## Films with (010) faces that contain tungsten with a given density of states near the Fermi level

Target: a density of states near the Fermi level of 0.727 states/eV per atom (within 0.020 states/eV per atom) among 11 films with (010) faces that contain tungsten. Candidates are calculated one at a time with PBEsol using GPAW. The following values of mean nearest-neighbour distance come from earlier calculations on the candidates.

| candidate | crystal structure | film | mean nearest-neighbour distance (Å) |
|---|---|---|---|
| W3Mo(010) | Immm | 8.9 Å | 2.67 |
| TaW3Si8(010) | Cmmm | 3.9 Å | 2.50 |
| WMo(010) | Imma | 4.4 Å | 2.56 |
| NbWO4(010) | Cmmm | 10.6 Å | 1.95 |
| WMo2C3(010) | Cm | 7.2 Å | 2.10 |
| ReW3(010) | Immm | 8.9 Å | 2.66 |
| Ta2VW3(010) | Cmmm | 9.0 Å | 2.67 |
| TaWSi2Ge2(010) | Amm2 | 7.0 Å | 2.58 |
| W2MoSi4Ge2(010) | C2/m | 9.1 Å | 2.54 |
| Zr3Ru2WSi3(010) | Amm2 | 17.7 Å | 2.56 |
| W2Si3Ge(010) | Amm2 | 9.1 Å | 2.53 |

Among films with (010) faces that contain tungsten, a larger mean nearest-neighbour distance has mostly gone with a higher density of states near the Fermi level in earlier results. The choice of the next candidate relies on this, within films with (010) faces that contain tungsten only.

1. First candidate: ReW3(010), giving 0.960 states/eV per atom.
2. This is too high, so a crystal with a smaller mean nearest-neighbour distance is next: W2Si3Ge(010), with 2.53 Å. It gives 0.532 states/eV per atom.
3. Linear estimate: a mean nearest-neighbour distance of about 2.59 Å. The nearest remaining candidate, TaWSi2Ge2(010) (2.58 Å), gives 0.685 states/eV per atom.

The search did not find the wanted crystal. Its mean nearest-neighbour distance should fall between 2.58 Å and 2.66 Å, going by the rule followed and the results from three runs. No candidate left untried lies in that interval. The closest result was for TaWSi2Ge2(010), with 0.685 states/eV per atom.